The goal was to identify which of 8 crystals that contain arsenic has an effective hole mass of 0.103 mₑ to within 0.009 mₑ. For this purpose, the effective hole mass was calculated with r2SCAN-L in VASP 6.6.1, one candidate after another. Values of the band gap for all candidates are available from earlier calculations and are listed below.

```
candidate             band gap (eV)
MgGeAsP (I2_12_12_1)          1.488
MgZnGe2As4 (I-4)              0.588
BaAsH (R3m)                   0.859
AsNO (I2_12_12_1)             2.300
B5As4P (R3m)                  1.288
B5SbAs4 (R3m)                 0.852
B2SbAs (Cm)                   0.743
Ga2CdSiAs4 (I-42m)            0.556
```

Earlier results for crystals that contain arsenic show that those with a larger band gap mostly also have a larger effective hole mass, and this trend guided the choice among the candidates.

The first candidate, B5As4P, gives an effective hole mass of 0.245 mₑ. As the value lies above the target, the search continued with BaAsH, which has a smaller band gap of 0.859 eV and gives 0.341 mₑ. Contrary to the rule of thumb, the result for BaAsH moved away from the target, indicating that the band gap is not the sole factor, and the search continued with the remaining candidates. As the value lies above the target, the search continued with MgZnGe2As4, which has a smaller band gap of 0.588 eV and gives 0.121 mₑ. A straight line through the last two results puts the target at a band gap of about 0.566 eV. Of the candidates left, Ga2CdSiAs4 comes nearest, with 0.556 eV. It gives 0.105 mₑ. The crystal thus meets the target of 0.103 mₑ within the tolerance and is the one the search was aimed at.